## Reaching a target band gap in LiBC (P6_3/mmc) by adjusting the thickness of a film with (11-20) faces

The question is at which thickness of a film with (11-20) faces the band gap of LiBC (P6_3/mmc) reaches 1.12 eV, within 0.04 eV. Calculations with vdW-DF-cx in VASP are used to answer it. Before these calculations, all structures had been relaxed with r2SCAN. Calculations are available only at 4.1, 5.5, 6.9 and 8.2 Å.

The initial run is made at 4.1 Å and gives 0.30 eV. The opening run, at an outermost setting, returned a value below the target. All remaining candidates lie on one side of it. The search continues with 5.5 Å, which gives 0.86 eV. Since the last step fell short, the setting is pushed further to 6.9 Å. The result is 1.13 eV. This result is within the tolerance. No further run is needed.